# A prescribed band gap for InP (zinc blende) and the volume per atom required to reach it

Calculations with BLYP+D3(BJ), performed with the unnamed plane-wave code, are used to establish at which volume per atom the band gap of InP (zinc blende) comes to 0.46 eV within 0.01 eV. The settings open to calculation are restricted to 23.657, 25.264, 25.432, 25.67, 25.78, 26.295, 26.677 and 26.811 Å³.

A first calculation is made at 25.432 Å³, giving 0.54 eV. The value obtained is too high. To establish which way to go, a further run is carried out at 25.78 Å³, which yields 0.46 eV. The deviation from the target of 0.46 eV is within the tolerance, so the search stops here, after two runs in all.